## Finding the biaxial strain in the (001) plane that gives Ta10SiGe5 (Fmm2) a chosen density

The target is a density of 13.73 g/cm³ for Ta10SiGe5 (Fmm2), within 0.03 g/cm³, and the variable to adjust is the biaxial strain in the (001) plane. Each run was a calculation with MACE-MPA-0 in MACE. Because the available runs cover just -1.2, 0, +1.2 and +2.4 %, the question can only be answered to the resolution of these settings.

Starting at +2.4 % gives a value of 13.54 g/cm³. It is known that stretching a crystal usually lowers its density. As the result up to this point was too low, this pointed towards 0 %, which gave 13.93 g/cm³.

A linear estimate based on the last two runs gives about +1.2 %. The nearest available setting is +1.2 %, and there the result is 13.73 g/cm³. This is within the tolerance, so the search ended here.